Crystals that contain strontium: search for a crystal with the required Debye temperature

Among 9 crystals that contain strontium, a crystal with a Debye temperature of 253.7 K (tolerance 7.0 K) was sought. Each candidate was calculated in turn with PET-OMAD-S in UPET.

From earlier calculations, the mean nearest-neighbour distance was available for every candidate:

| candidate | mean nearest-neighbour distance (Å) |
|---|---|
| SrPd2 (cubic Laves) | 2.9074 |
| NaSrP (half-Heusler) | 3.0260 |
| SrAl4 (I4/mmm) | 2.7776 |
| SrLaCu4Si4 (Cmmm) | 2.5513 |
| SrCaF4 (P4/mmm) | 2.3960 |
| Sr3Ga3SiGe2H3 (R3) | 2.1076 |
| SrCaO2 (P4/mmm) | 2.4804 |
| Sr3Hf3Al16 (C2/m) | 2.7301 |
| Sr2H2BrCl (P4mm) | 2.6712 |

For crystals that contain strontium, earlier results indicated that the Debye temperature was mostly lower where the mean nearest-neighbour distance was larger. The search made use of this.

SrCaO2 was calculated first. Its Debye temperature came out at 512.0 K.

To bring the value down, a larger mean nearest-neighbour distance was needed. NaSrP, at 3.0260 Å, was calculated and returned 237.6 K.

A straight line through the last two results put the target at a mean nearest-neighbour distance of about 2.9940 Å. Of the remaining candidates, SrPd2 came nearest (2.9074 Å) and gave 251.9 K.

This crystal matched the requirement, and the search ended after three runs.